Here 12 crystals of the Cu3Au type are searched for an elastic constant C11 of 248.1 GPa, within 7.0 GPa, with one candidate at a time calculated by PBEsol in VASP.

Earlier calculations provide the mean nearest-neighbour distance for every candidate, as collected in the following table.

```
candidate  mean nearest-neighbour distance (Å)
TiAl3                                   2.7924
Fe3Sb                                   2.6603
TaCo3                                   2.5371
Fe3Si                                   2.4922
Au3Sn                                   2.9696
Fe3Ge                                   2.5342
TaGa3                                   2.8124
Ti3Hg                                   2.8832
Fe3Sn                                   2.6460
Cu3Ag                                   2.6206
NiMo3                                   2.7087
AgMo3                                   2.7918
```

Among crystals of the Cu3Au type, a larger mean nearest-neighbour distance has mostly gone with a lower elastic constant C11 in earlier results, and this guides the search.

First comes TaCo3, with an elastic constant C11 of 413.1 GPa. With the result above the target, TaGa3 is chosen for its larger mean nearest-neighbour distance of 2.8124 Å. It gives 120.2 GPa. Taking a straight line through the last two results, a mean nearest-neighbour distance of about 2.6922 Å should meet the target. This makes NiMo3, at 2.7087 Å, the next choice, and it gives 314.2 GPa. A straight line through the last two results puts the target at a mean nearest-neighbour distance of about 2.7440 Å. Of those left, AgMo3 comes nearest (2.7918 Å), and it gives 303.9 GPa. Next, because the value is too high, comes TiAl3, whose mean nearest-neighbour distance of 2.7924 Å is larger. Its result is 196.7 GPa. No crystal was found. According to the guiding rule and the values computed so far, the wanted structure should have a mean nearest-neighbour distance between 2.7918 Å and 2.7924 Å, but no untried candidate has a value in that range. The closest result was the 196.7 GPa obtained for TiAl3.